## Search among crystals of space group R3 that contain oxygen for a given band gap

Target: a band gap of 1.75 eV, within 0.20 eV. Candidates: 11 crystals of space group R3 that contain oxygen. Method: r2SCAN in VASP, one candidate at a time. The crystal structures were relaxed with PBE before these calculations.

Candidates and their known mean atomic mass:

| candidate | mean atomic mass (u) |
|---|---|
| MgSeO | 40 |
| La2RuBiO6 | 68 |
| Fe3TeO6 | 39 |
| Ga3InO6 | 42 |
| BaTiAlBO6 | 32 |
| ScRuBi2O6 | 66 |
| Mg2HfSiO6 | 35 |
| AlGa3O6 | 33 |
| GaIn3O6 | 51 |
| Mg2SiSnO6 | 29 |
| TiIn3O6 | 49 |

Among crystals of space group R3 that contain oxygen, a higher mean atomic mass mostly goes with a smaller band gap. Earlier results show this, and the search uses it.

Candidate 1 is Mg2HfSiO6, with a result of 5.52 eV. Above the target, so we move to a higher mean atomic mass. ScRuBi2O6 has 66 u and gives 0.00 eV. The result is below the target. Next is GaIn3O6, whose mean atomic mass is lower, at 51 u. It gives 1.73 eV. The search is complete. This is the crystal it was looking for.